This search looked for the strain along [100] under uniaxial stress that gave MnFe3Pd2Pt2 (Pmmm) a mean nearest-neighbour distance of 2.662 Å, within 0.001 Å. The mean nearest-neighbour distance was calculated with MACE-MPA-0, using MACE. Calculations could be done only for the settings -2.4, -1.2, 0 and +2.4 %, and no values between or beyond these were available.

I started at 0 %, which gave 2.670 Å. At this point the value was too high. From physics, stretching a crystal usually moves its atoms apart. Following this, -2.4 % was run next and gave 2.654 Å. From a straight line through the two most recent runs, the target lay at about -1.2 %. The next run was made at -1.2 %, the nearest available setting, and gave 2.663 Å. As this was close enough to 2.662 Å, the search was finished.